## Exercise: screening crystals of space group P6_3/mmc by minimum direct gap

The task is to find, among 9 crystals of space group P6_3/mmc, one whose minimum direct gap is 0.330 eV to within 0.050 eV. Each candidate is calculated in turn with PBEsol in SIESTA. Earlier calculations give the mean nearest-neighbour distance of each candidate, listed in the table below.

```
candidate  mean nearest-neighbour distance (Å)
NaNbSe2                                   2.70
LiNbO2                                    2.12
NaTaO2                                    2.19
KTaO2                                     2.26
LiTaO2                                    2.11
PbTe                                      3.15
ZnWN2                                     2.13
K3As                                      3.34
InAgO2                                    2.11
```

Among crystals of space group P6_3/mmc, a larger mean nearest-neighbour distance mostly goes with a smaller minimum direct gap, according to earlier results. This helps us choose the next candidate.

Starting with ZnWN2, we find a minimum direct gap of 1.652 eV. Too high. We therefore choose K3As, whose mean nearest-neighbour distance is larger (3.34 Å), and find 0.255 eV. From a straight line through the last two results we estimate a mean nearest-neighbour distance of 3.28 Å. The nearest candidate left is PbTe, with 3.15 Å, giving 1.063 eV. The last step is to compare the remaining candidates with the range the search now calls for. By the search rule and the results so far, a mean nearest-neighbour distance between 3.15 Å and 3.34 Å is needed to reach 0.330 eV. None of the untried candidates has one. With three runs made in total, the search ends, and the closest result belongs to K3As, with 0.255 eV.